Matching a required electron affinity within a set of films with (001) faces

Which of 8 films with (001) faces has an electron affinity of 1.2 eV, within 0.1 eV? Candidates were calculated one at a time using vdW-DF-C09 in SIESTA 5.4.2. The crystal structures had been relaxed with PBE beforehand. Previously calculated band gaps of the candidates are listed below.

```
candidate         crystal structure                    film  band gap (eV)
SiGeO4(001)                    P2/c                   7.0 Å          2.550
NaLuO2(001)                I4_1/amd                   7.5 Å          3.054
ZrTiO4(001)                    P2/c                  10.3 Å          2.272
Mg3Si3Se2O7(001)                  –  7 Å, Se at the surface          0.958
MgSiO3(001)                       –   7 Å, O at the surface          3.205
HfO2(001)                    rutile                  19.4 Å          3.623
Mg3Si3S2O7(001)                   –   7 Å, S at the surface          1.610
TaNO(001)                    P2_1/c                   5.2 Å          1.707
```

The candidates were ordered using a trend found in earlier results for films with (001) faces: those with a larger band gap mostly had a smaller electron affinity.

The search started with Mg3Si3Se2O7(001), which gave 4.0 eV. Too high. The next candidate, NaLuO2(001), had a larger band gap (3.054 eV) and gave 1.2 eV. The result met the target of 1.2 eV within the tolerance, so this was the crystal being sought.